The biaxial strain in the (110) plane is sought at which Sr2SnO4 (I4/mmm) has an in-plane stress of 1.649 GPa, to within 0.400 GPa. The in-plane stress is calculated with PBEsol using VASP 6.6.1. Calculations are available only at the following settings: -1.6, -0.8, +0.8 and +1.6 %.

Run 1 is made at +1.6 % and gives 3.441 GPa. It is known that more stretching needs more tensile stress. As the value was too high, the search moved to +0.8 %, and the result was 1.781 GPa. This is within the tolerance, and the search was stopped after two runs.